**Finding the share of In replaced by Al that gives In5Sb2P3 (Cm) a wanted density**

Question: at what share of In replaced by Al is the density of In5Sb2P3 (Cm) equal to 4.1 g/cm³, within 0.1 g/cm³? Method: r2SCAN calculations with VASP 6.6.1. The choice is limited to 0, 40, 60, 80 and 100 %, the only settings at which runs can be made.

Start with 0 %: the result is 5.2 g/cm³. The first result, taken at an end of the range, was too high. That leaves settings on one side only, so we go on with 40 %, which yields 4.5 g/cm³. A linear estimate from the last two runs points to about 63 %, so we run at 60 %, the closest setting, and get 4.1 g/cm³. This meets the target within the tolerance, and the search ends.